The task is to find which of 9 crystals of space group P2/m that contain molybdenum has a density of states near the Fermi level of 1.048 states/eV per atom, within 0.030 states/eV per atom. Single-candidate runs with PBE in FLEUR MaX-R8.1 are used. All structures had been relaxed with PBEsol before these calculations. Each candidate is listed with its mean atomic mass, which is already known.

| candidate | mean atomic mass (u) |
|---|---|
| NbWMo2 | 117.2 |
| TiNb2MoN4 | 48.2 |
| TiNbMo2 | 83.2 |
| TaNbMo2 | 116.4 |
| WMo3 | 117.9 |
| Ta3Mo | 159.7 |
| ScCrMo2 | 72.2 |
| HfNb2MoN4 | 64.5 |
| ZrNb2MoN4 | 53.6 |

Among crystals of space group P2/m that contain molybdenum, a higher mean atomic mass mostly goes with a higher density of states near the Fermi level, according to earlier results. The choice of the next candidate follows this trend. NbWMo2 is taken first. Result: 0.459 states/eV per atom. This is too low, so a crystal with a higher mean atomic mass is next: Ta3Mo, with a mean atomic mass of 159.7 u. It gives 1.045 states/eV per atom. This is within the tolerance of the target, so this crystal is the one sought.